In this example we wanted to know at which share of Se replaced by S the band gap of Sb2Se3 (Pnma) reached 0.898 eV, within 0.020 eV. We answered this with PBE+D3(BJ) calculations in VASP. We could only run calculations at 0, 33.3, 66.7, 91.7 and 100 %, so we limited the search to these settings.

As a starting point we chose 66.7 %. The result was 0.936 eV. The result was too high. With only one point we could not know which way to go, so a second run at 100 % followed. It gave 1.200 eV.

Because the last step went the wrong way, we turned around and tried 33.3 %. The result was 0.888 eV. This met the target of 0.898 eV within the tolerance, so we stopped.